Screening crystals that contain cadmium for a target minimum optical phonon frequency

Calculations with LDA in CP2K were made, one candidate at a time, to find which of 9 crystals that contain cadmium reached a minimum optical phonon frequency of 69.8 cm⁻¹, within 2.0 cm⁻¹. Values of the bulk modulus for all candidates came from earlier calculations and are shown below.

```json
[
  {"candidate": "Cd2TeSe", "structure": "R3m", "bulk modulus (GPa)": 50},
  {"candidate": "Cd2AsI", "structure": "P3m1", "bulk modulus (GPa)": 32},
  {"candidate": "CdSn3S4", "structure": "Pm-3m", "bulk modulus (GPa)": 68},
  {"candidate": "CdSiS2", "structure": "P-6m2", "bulk modulus (GPa)": 65},
  {"candidate": "CdSnTeSe", "structure": "P4mm", "bulk modulus (GPa)": 51},
  {"candidate": "CdS", "structure": "wurtzite", "bulk modulus (GPa)": 64},
  {"candidate": "Ga2CdS4", "structure": "spinel", "bulk modulus (GPa)": 87},
  {"candidate": "CdCoSb2S2", "structure": "Pm", "bulk modulus (GPa)": 90},
  {"candidate": "CdGeAs2", "structure": "I-42d", "bulk modulus (GPa)": 65}
]
```

For crystals that contain cadmium, a higher bulk modulus had mostly coincided with a higher minimum optical phonon frequency in earlier results, so candidates were selected with this in mind.

First, Cd2AsI was calculated, with a result of 27.1 cm⁻¹. As the result lay below the target, Ga2CdS4 was taken next for its higher bulk modulus of 87 GPa, and it gave 70.7 cm⁻¹. It was thus the crystal the search had aimed at, and no further candidates were examined.